For SiGe (Cm), we search for the strain along [010] under uniaxial stress that yields a mean nearest-neighbour distance of 2.377 Å, allowing a deviation of 0.001 Å. Each trial is a calculation with Tersoff in LAMMPS. For this question we are restricted to runs at -2.4, -1.2, 0, +1.2 and +2.4 %.

At 0 %, the initial run gives a value of 2.380 Å. The result up to this point is too high. It is known that stretching a crystal usually moves its atoms apart, so the setting has to be shifted accordingly, and with −1.2 % the calculation gives 2.377 Å. Since this is within the tolerance, no further runs are needed, and the search ends after two runs.